Aim of this series: pick out, from 11 crystals that contain niobium, a crystal with a Debye temperature of 852 K within 20 K, calculating one candidate at a time with PET-OMAD-S in UPET. Known from previous calculations, the mean nearest-neighbour distance of the candidates was as follows.

```
candidate,mean nearest-neighbour distance (Å)
Zr2NbB6 (R-3m),2.03
Ti2TaNbSi4 (Pmmm),2.56
Ti4TaNbRu6 (Amm2),2.66
TaNbC2 (Pm),2.13
TiNbMo2Si8 (Pm),2.53
NbGe2 (I4/mmm),2.75
TiNbB4 (P6/mmm),1.97
NbReSi4 (C2/m),2.62
Zr2NbC2N (P-3m1),2.27
NbRuMo2 (F-43m),2.71
TaNbSb2 (Pc),2.77
```

The next candidate was chosen using earlier results for crystals that contain niobium, in which a larger mean nearest-neighbour distance mostly came with a lower Debye temperature.

Run 1 was on TaNbSb2. The Debye temperature came to 304 K. Below target, so the search went to Zr2NbB6, whose mean nearest-neighbour distance of 2.03 Å is smaller. Result: 852 K. Its result lay within the tolerance, so this was the crystal looked for. The search ended after two runs.